The aim was to find the biaxial strain in the (100) plane at which the in-plane stress of NbPd3 (I4/mmm) reached -1.83 GPa, within 0.40 GPa. This was answered with PET-OMat-S calculations in UPET 0.3.1. The set of settings was fixed in advance at -1.6, -0.8, +0.8 and +1.6 %, so runs could be made at these values only.

The run at -1.6 % came first and gave -3.86 GPa. So far the value had been too low. It is known that more stretching needs more tensile stress. On that basis +0.8 % was chosen next, and it gave 1.61 GPa. A straight line through the last two runs reached the target at about -0.71 %. The nearest setting available, -0.8 %, gave -1.90 GPa. At -0.8 %, with -1.90 GPa, the target was met after three runs.

The table below records every run in the order in which it was carried out.

```
strain (%)	in-plane stress (GPa)
-1.6	-3.86
0.8	1.61
-0.8	-1.90
```